Goal: among 12 crystals that contain tungsten, one with a formation energy of -0.6549 eV/atom, within 0.0700 eV/atom. Candidates run one by one with r2SCAN+rVV10 in the unnamed plane-wave code.

The candidates, with mean atomic mass as already known:

| candidate | mean atomic mass (u) |
|---|---|
| NbW2MoSe4S4 (P-6m2) | 83 |
| WO2 (fluorite) | 72 |
| WMo2O9 (Cmmm) | 43 |
| NbWTe4 (P-6m2) | 131 |
| AlRh2W (P4/mmm) | 104 |
| WMoS4 (P-6m2) | 68 |
| Li2WGeO6 (P4/m) | 37 |
| NbWS4 (P-6m2) | 67 |
| VWB4 (Pmma) | 46 |
| MgMnW2O8 (P2) | 48 |
| NbWSe4 (P-6m2) | 99 |
| NbW3Se8 (P-6m2) | 106 |

Earlier results for crystals that contain tungsten show that those with a higher mean atomic mass mostly have a higher formation energy. This guides the choice.

1. Start with WMo2O9. Its formation energy is -2.0711 eV/atom.
2. The result is too low, so NbWSe4 follows, its mean atomic mass higher at 99 u. Result -0.7860 eV/atom.
3. The value lies below the target, and a candidate with a higher mean atomic mass is taken: NbW3Se8 (106 u), which gives -0.6965 eV/atom.

This crystal lies within tolerance of the target, and the search is complete.